The question is which of 14 crystals that contain nickel has a density of states near the Fermi level of 1.435 states/eV per atom, within 0.040 states/eV per atom. It is answered by calculating the density of states near the Fermi level of the candidates one by one, with RPBE in VASP 6.6.1. For each candidate, the mean nearest-neighbour distance has been calculated before. The values are as follows.

| candidate | mean nearest-neighbour distance (Å) |
|---|---|
| ScNi5 (P6/mmm) | 2.4717 |
| NiSi (CsCl type) | 2.4731 |
| CoNi2Pt2Si4 (P3m1) | 2.3180 |
| NiPdRuSi6 (P3m1) | 2.4120 |
| Ni2RuSi6 (I4/mmm) | 2.3823 |
| FeNi2Rh (P3m1) | 2.5530 |
| Zr6NiTe2 (P-62m) | 2.8455 |
| NiW2 (I4/mmm) | 2.6803 |
| Ni2SiGe (Pmn2_1) | 2.3401 |
| NiCuSn2 (Pnnm) | 2.6334 |
| Co2Ni2Pt3Ru (P4mm) | 2.6326 |
| Ni3SnPbS2 (R-3m) | 2.3870 |
| Al3NiN (Pm-3m) | 2.1338 |
| Ni4Si3Ge (R3) | 2.3985 |

For crystals that contain nickel, the mean nearest-neighbour distance and the density of states near the Fermi level have mostly risen together in earlier results: a larger mean nearest-neighbour distance went with a higher density of states near the Fermi level. The next candidate is chosen on this basis. A value of 0.969 states/eV per atom is obtained for ScNi5, the first candidate. The value is too low. The next candidate is therefore NiW2, whose mean nearest-neighbour distance of 2.6803 Å is larger, and 1.396 states/eV per atom is found for it. This crystal is therefore the one that was looked for, and the search is complete.